Required strain along [001] under uniaxial stress for a given minimum direct gap of NaH2N (Fddd)

This memo records a search for the strain along [001] under uniaxial stress at which NaH2N (Fddd) reaches a minimum direct gap of 5.106 eV, give or take 0.005 eV. All runs use mBJ in VASP 6.6.1. The crystal structures were relaxed beforehand with PBEsol. Runs are available only at 0, +1.5, +3 and +4.5 %.

A first calculation at +1.5 % yields 5.124 eV.

That is too high, and one run does not tell me which direction to go, so I tried +4.5 % next. It gives 5.188 eV.

The straight line through the last two results meets the target at about +0.7 %. At 0 %, the closest setting, the result is 5.097 eV.

No setting meets the target. The target of 5.106 eV lies between the results for 0 % and +1.5 %, which are neighbours, but neither is within tolerance. The closest is 0 % with 5.097 eV. A straight line between the two results reaches 5.106 eV at about +0.5 %.